## Identifying a crystal with a prescribed formation energy among crystals that contain gallium

The aim is to identify which of 10 crystals that contain gallium has a formation energy of -0.752 eV/atom, to within 0.030 eV/atom. The formation energy is calculated with LDA in CP2K 2026.2, one candidate at a time.

The following table lists the volume per atom of the candidates, taken from earlier calculations.

```
candidate   structure  volume per atom (Å³)
GaN          P4_2/mnm                11.756
Al2Ga2SbN3         Pm                14.058
Al5GaN6          P31m                10.327
Ga8Sb3As4N       P3m1                22.835
Ga2GeTe4          R3m                25.812
GaIn2Sb2As     Pmn2_1                29.625
Ga4BiSb3         Pmm2                28.459
Mg4GaSb          R-3m                23.779
GaB3Sb4         P-43m                19.838
Ga4InSb5          R3m                28.982
```

For crystals that contain gallium, previous results suggest that the volume per atom and the formation energy tend to rise together: those with a larger volume per atom mostly have a higher formation energy. This serves as a guide in the present search.

The search begins with Ga4BiSb3, for which the calculation gives -0.109 eV/atom.

To lower the result, a candidate with a smaller volume per atom is selected, namely GaB3Sb4 (19.838 Å³). It yields 0.375 eV/atom.

The value obtained for GaB3Sb4 moved in the wrong direction, indicating that the volume per atom is not all that governs the result. To lower the result, a candidate with a smaller volume per atom is selected, namely GaN (11.756 Å³). It yields -0.744 eV/atom.

With this result, the crystal sought has been found, the target of -0.752 eV/atom having been met after three runs.